### Setting share of Co replaced by Cu so that Co3S4 (Fd-3m) has the wanted volume per atom

r2SCAN calculations in VASP are used to find the share of Co replaced by Cu at which Co3S4 (Fd-3m) has a volume per atom of 14.113 Å³, to within 0.100 Å³. Only the settings 0, 33.3, 66.7, 83.3 and 100 % are open for runs.

Run 1 at 66.7 % yields 15.695 Å³.

The value is above the target, and the direction is not yet known. Second run at 0 % gives 14.155 Å³. That is near enough to 14.113 Å³, so the search ends after two runs.